We want the band gap of InP (wurtzite) to come to 1.347 eV, within 0.007 eV, and ask which biaxial strain in the (10-10) plane achieves this. The answer comes from RS-DDH calculations in VASP. The atomic positions and cell shapes come from an earlier relaxation with HSE06. Only the settings -2.4, -1.6, -0.8 and 0 % are open to calculation, and no values in between can be tried.

At 0 %, the starting point, the result is 1.216 eV. An extreme setting was used first, and it produced a value below what we want. The search can only go one way from there. The next run, with −1.6 %, gives 1.316 eV. Drawing a straight line through the last two results, we expect the target at roughly −2.10 %. We run at −2.4 %, the closest available setting, and obtain 1.351 eV. This meets the tolerance, and no further runs are needed.